Tuning the electron affinity of SrS (rock salt) by thickness of a film with (001) faces

For SrS (rock salt), the electron affinity should reach 1.958 eV, give or take 0.008 eV. The setting varied is the thickness of a film with (001) faces, and each run uses PBEsol in PySCF 2.15.1. Before these calculations, all structures had been relaxed with LDA. Runs are available only at the following settings: 8.9, 11.8, 14.8 and 17.7 Å.

The first run, at 8.9 Å, gives 1.879 eV. The search started at one end of the range of settings. That first value was too low, so the search has to head the other way. Trying 11.8 Å gives 1.960 eV. The result lies within the tolerance, and the search is finished.